# Adjustment of biaxial strain in the (001) plane to a target volume per atom in YScAlN3 (Imm2)

For YScAlN3 (Imm2), the biaxial strain in the (001) plane is sought at which the volume per atom equals 12.31 Å³ within a tolerance of 0.03 Å³. The calculations use r2SCAN in VASP. At settings other than 0, +1.2, +2.4 and +3.6 %, no runs could be done.

At +2.4 %, the first calculation yields 12.07 Å³. The current result is too low, and stretching a crystal usually gives it more volume. This fixes the side on which the next setting is chosen. At +3.6 % the calculation gives 12.30 Å³. The result therefore agrees with the target of 12.31 Å³ within the tolerance, and no further run is needed.